A search for effective electron mass among crystals of space group R3m

Among 11 crystals of space group R3m, which one reaches an effective electron mass of 0.33 mₑ, within 0.03 mₑ? Calculations with PBEsol in FLEUR go through them one at a time. For the record, PBE was used to relax the crystal structures before these values were calculated. The table below shows each candidate's minimum direct gap, as found in earlier calculations.

| candidate | minimum direct gap (eV) |
|---|---|
| MgPbSeS | 1.045 |
| AlInCdO4 | 1.004 |
| Al2SbAs | 0.312 |
| KNbO3 | 3.317 |
| CuSbSO | 1.369 |
| Al2AsP | 2.039 |
| ZnCdTe2 | 0.530 |
| PbTiO3 | 2.482 |
| ScInN2 | 1.225 |
| Mg2Zn3O5 | 1.240 |
| LiCuIBr | 1.088 |

Earlier results for crystals of space group R3m show that those with a larger minimum direct gap mostly have a larger effective electron mass, which helps guide the choice.

The search opens with KNbO3, and the result is 0.89 mₑ.

Above target. Next is Al2AsP, chosen for its smaller minimum direct gap (2.039 eV), and it gives 0.32 mₑ.

This crystal meets the target, so the search is done.